The goal is to find, among 12 crystals that contain copper, one with a product of resistivity and mean free path of 8.53 ×10⁻¹⁶ Ω m² to within 0.10 ×10⁻¹⁶ Ω m². We compute the product of resistivity and mean free path candidate by candidate, using PBE in VASP. Earlier calculations have the volume per atom for all the candidates, listed below.

| candidate | structure | volume per atom (Å³) |
|---|---|---|
| CuAgSnBi | P3m1 | 23.1 |
| Al2CuAg | Cm | 15.4 |
| Co3Cu | P-6m2 | 11.1 |
| NiCuIr2 | I4/mmm | 13.1 |
| AlCu | CsCl type | 13.4 |
| Ti2AlCu | Pmmm | 15.3 |
| NiCu2Ag | P4/mmm | 13.1 |
| NiCuSn3 | P3m1 | 20.8 |
| Al2CuRu3 | P-3m1 | 13.4 |
| Cu2SnBi | P-6m2 | 20.8 |
| NiCu2Pt | Cmmm | 12.8 |
| Al2Cu2Pt | R3m | 14.2 |

We can lean on earlier results here. For crystals that contain copper, a larger volume per atom mostly comes with a larger product of resistivity and mean free path.

1. We start with Al2Cu2Pt, whose product of resistivity and mean free path comes out as 9.97 ×10⁻¹⁶ Ω m².
2. The result exceeds the target, and the search turns to a smaller volume per atom. The choice is Co3Cu, at 11.1 Å³, which yields 7.53 ×10⁻¹⁶ Ω m².
3. A straight line through the last two results puts the target at a volume per atom of about 12.4 Å³. Of the candidates left, NiCu2Pt is nearest, at 12.8 Å³, and gives 7.23 ×10⁻¹⁶ Ω m².
4. That didn't go as expected. With NiCu2Pt we landed further from the target, so clearly the volume per atom isn't all that matters. Since the value is too low, the next candidate is AlCu, whose volume per atom is larger (13.4 Å³). Result: 8.46 ×10⁻¹⁶ Ω m².

This is the crystal that meets 8.53 ×10⁻¹⁶ Ω m², and we stop.